### Finding a target volume per atom among crystals of space group Cmmm that contain oxygen

Calculations with MACE-MPA-0 in MACE are used to identify which of 13 crystals of space group Cmmm that contain oxygen reaches a volume per atom of 20.156 Å³, within 0.200 Å³, by taking the candidates one at a time. The mean atomic mass is already known for every candidate, and the table below lists it.

| candidate | mean atomic mass (u) |
|---|---|
| TaBiSe2O2 | 96.64 |
| Si3PbO8 | 34.95 |
| ZrTi2Pb3O9 | 63.50 |
| Ba2SrZr2SnO9 | 53.83 |
| La2LuAl3O9 | 45.18 |
| Sr4Fe4O11 | 39.47 |
| Ba3Zr2HfO9 | 61.13 |
| ScTi3O4 | 31.57 |
| Zr2HfSiO8 | 43.08 |
| Cr2SO9 | 23.34 |
| Sn3PbO8 | 57.61 |
| CrW2O9 | 46.97 |
| Ge3PbO8 | 46.09 |

In earlier results for crystals of space group Cmmm that contain oxygen, a higher mean atomic mass has mostly been accompanied by a larger volume per atom. We use this trend to decide which of the candidates to examine. Taking CrW2O9 first, we obtain 14.942 Å³. Because the last value is too low, the next candidate should have a higher mean atomic mass. TaBiSe2O2, at 96.64 u, is chosen and yields 20.142 Å³. Because this result meets the target of 20.156 Å³ within the tolerance, this crystal is the one the search was after.